We look for the pressure that brings the lattice parameter b of Ti2SiGe (Pmmm) to 3.737 Å, within 0.005 Å, using PET-MAD-S 1.6 calculations in UPET. Only the settings 0, 5, 10 and 20 GPa are available for runs.

The first run, at 0 GPa, gives 3.765 Å. 5 GPa is chosen next, because the value is too high and pressure usually shortens the lattice parameters. It gives 3.736 Å. This lies within the tolerance of the target, so no further run is needed. Total: two runs.